The task is to find the biaxial strain in the (111) plane that brings the minimum direct gap of SrZrO3 (cubic perovskite) to 3.63 eV, within 0.02 eV. Each run uses PBE in GPAW. Only the settings 0, +1, +2 and +3 % are available for this search.

The initial setting is +1 %, and the result is 3.51 eV. Too low so far. Since one run cannot show the direction, the search tries +3 % next, which gives 3.23 eV. A linear estimate from the last two runs puts the target near +0.1 %. The run at 0 %, the closest setting available, gives 3.64 eV. This meets the target: 0 % gives 3.64 eV, after three runs.